We look for the strain along [0001] under uniaxial stress at which Li4Mg2SnPb (R-3m) has a mean nearest-neighbour distance of 2.8541 Å, within 0.0050 Å, using PBE in GPAW. Only the settings -3, -1.5, 0, +1.5 and +3 % are available for runs.

The first run, at +3 %, gives 2.9246 Å.

The current result is too high. We know that stretching a crystal usually moves its atoms apart, so we move to 0 %, and the value there is 2.8964 Å.

A straight line through the last two runs reaches the target at about -4.5 %. The nearest available setting is -3 %, which gives 2.8155 Å.

A linear estimate from the last two runs puts the target near -1.6 %. We run at -1.5 %, the closest setting available, and get 2.8567 Å.

That meets the target: at -1.5 %, the result is 2.8567 Å, after four runs in all.

For reference, here are all the runs in the order they were carried out.

```
strain (%)	mean nearest-neighbour distance (Å)
3	2.9246
0	2.8964
-3	2.8155
-1.5	2.8567
```